# Solving for biaxial strain in the (001) plane: the volume per atom of Al4GaSbP4 (Cm)

At which biaxial strain in the (001) plane does the volume per atom of Al4GaSbP4 (Cm) reach 21.5 Å³, within 0.1 Å³? GFN1-xTB calculations in tblite 0.8.0 answer this. The set of possible settings consists of -4.5, -3, -1.5 and 0 % and nothing in between.

A first run at −4.5 % returns 21.2 Å³.

We know that stretching a crystal usually gives it more volume. With the current value too low, this points to −3 %, which yields 21.5 Å³.

The result meets the target 21.5 Å³ within the tolerance, and we stop here after two runs.